For Li5BiO (F-43m), which pressure gives a band gap of 0.38 eV, to within 0.03 eV? Calculations with PBEsol, run in VASP, will tell us. The set of available settings is limited to 0, 2, 4 and 8 GPa.

The first run, at 0 GPa, gives 0.19 eV. At the extreme setting the value is too low. With no setting further out to try, the search has to continue on the opposite side, and 4 GPa is the next candidate. Its result is 0.54 eV.

From a straight line through the two most recent points, the target lies near 2.2 GPa. At 2 GPa, the nearest available setting, the result is 0.37 eV. This result is close enough to the target, so no further runs are needed.